For Si2GeSn3O12 (P2), the aim is a lattice parameter b of 5.15 Å, within 0.02 Å, and the pressure needed for it is sought through calculations with PBE in the unnamed plane-wave code. Runs could be performed at 0, 2.5, 5 and 10 GPa and at no other settings.

The first run, at 10 GPa, gives 4.88 Å. The value so far was too low. Since pressure usually shortens the lattice parameters, the next run moved to 2.5 GPa, which gave 5.15 Å. That result is within the tolerance, and no further runs were needed.